At which pressure would the change in volume per atom of Si (diamond) come to -1.944 %, within 0.200 %? We answered this with SCC-DFTB runs in DFTB+. Runs were possible only at 2, 4, 6 and 8 GPa.

We started at 8 GPa, which gave -6.929 %. With the first run at one end of the range and its value too low, the remaining settings all lay on one side. We ran 6 GPa next and obtained -5.398 %. From a straight line through the last two points, the target lay at about 1.5 GPa. The run at 2 GPa, the nearest setting, gave -1.954 %. That result lay close enough to the target of -1.944 %, so no further runs were made.